Matching a wanted minimum optical phonon frequency among crystals of space group R-3

The task is to find, among 11 crystals of space group R-3, a crystal whose minimum optical phonon frequency is 198 cm⁻¹ to within 6 cm⁻¹. Each candidate is calculated in turn with PBEsol, using the unnamed plane-wave code.

Earlier calculations already give the bulk modulus for each candidate, as listed in the following table.

```
candidate	bulk modulus (GPa)
MnCoF6	29.6
TeSeO6	113.2
Al3GaO6	192.5
RbPF6	13.1
AlCuC2O6	109.8
GaCuC2O6	108.3
La2SnPbO6	93.1
InCuC2O6	96.8
NbGaCl6	10.4
MgTiSe3	64.0
MgGeO3	175.7
```

Earlier results for crystals of space group R-3 show that those with a higher bulk modulus mostly have a higher minimum optical phonon frequency, and we use this to guide the choice of candidates.

1. As a first candidate we take InCuC2O6, which gives 89 cm⁻¹.
2. Too low. A crystal with a higher bulk modulus should bring us closer, so we try MgGeO3 with 175.7 GPa, which gives 197 cm⁻¹.

The search among the crystals is complete, since this one meets the target of 198 cm⁻¹.